From 11 crystals that contain bromine, a crystal with a formation energy of -1.774 eV/atom, within 0.050 eV/atom, is to be found. Candidates are calculated singly with WC in SIESTA. For each candidate, the mean nearest-neighbour distance from previous calculations is shown in the table below.

```
candidate            mean nearest-neighbour distance (Å)
Cs2CuBiBr6 (P4/mmm)                                 2.90
Cs2CuAsBr6 (P4/mmm)                                 2.85
Ni2AsBr (P-4m2)                                     2.31
K2BrCl (R-3m)                                       3.19
MgPb2Br6 (P-3m1)                                    2.93
InTl2Br3 (Cmmm)                                     3.38
CsBr (rock salt)                                    3.59
K3BrCl2 (Immm)                                      3.15
Cs2ScCuBr6 (P4/mmm)                                 2.81
Sr2AsBr (R-3m)                                      3.11
Rb3SbBr6 (Fm-3m)                                    3.08
```

The choice is guided by a trend seen in earlier results for crystals that contain bromine: as the mean nearest-neighbour distance rises, the formation energy mostly falls.

K2BrCl is calculated first, giving -2.083 eV/atom. Since the value is too low, Rb3SbBr6 is calculated next for its smaller mean nearest-neighbour distance of 3.08 Å. The result is -1.576 eV/atom. The linear estimate based on the last two results is a mean nearest-neighbour distance of 3.12 Å. Sr2AsBr, with 3.11 Å, is the closest candidate left, and -1.796 eV/atom is obtained. This matches -1.774 eV/atom within the tolerance, so the search is concluded with this crystal.